At which strain along [11-20] under uniaxial stress does the minimum direct gap of YHSe (P-6m2) come to 1.642 eV? The tolerance is 0.009 eV. Runs are done with PBEsol in GPAW 26.7.0. The available settings are 0, +0.8, +1.6 and +2.4 %. No others can be run.

First setting 0 %. The value comes out as 1.765 eV. An extreme setting was used for the first run. The value it gave was too high. The search can only move one way from there. +0.8 % came next. It gave 1.705 eV. The last two points on a straight line give about +1.64 % for the target. The run goes to +1.6 %, the nearest option, and gives 1.648 eV. Done. +1.6 %, with 1.648 eV. Total: three runs.